The formation energy across crystals that contain hafnium: a search for a set value

The task is to find which of 9 crystals that contain hafnium has a formation energy of -1.45 eV/atom, within 0.09 eV/atom. The formation energy is calculated for one candidate at a time with PBEsol in VASP 6.6.1.

The candidates and their volume per atom, known from earlier calculations, are as follows.

| candidate | structure | volume per atom (Å³) |
|---|---|---|
| Hf2Ti3CrN6 | P-6 | 10.761 |
| Hf2TaNbSi4 | Pmmm | 16.159 |
| HfTiW2O10 | Pmm2 | 12.367 |
| ZrHfSiGeS2 | P-4m2 | 16.689 |
| HfZn5Ni | P4/mmm | 15.080 |
| Ba2ZrHfP4 | P4mm | 27.551 |
| HfNb3Si4 | Pmmn | 15.886 |
| LiHf2AlO6 | Pmm2 | 12.521 |
| BaHfN2O8 | P-3m1 | 13.159 |

The selection relies on a trend seen in earlier results for crystals that contain hafnium: a larger volume per atom mostly accompanies a higher formation energy. The first calculation, for HfZn5Ni, gives -0.19 eV/atom. As the result lies above the target, HfTiW2O10 is chosen next for its smaller volume per atom of 12.367 Å³. It yields -2.60 eV/atom. Joining the two latest results by a straight line gives a volume per atom of roughly 13.662 Å³ for the target. Among those left, BaHfN2O8, with 13.159 Å³, lies nearest. Its result is -1.45 eV/atom. The value is within the tolerance of the target, so this is the crystal that was looked for, and three runs were needed.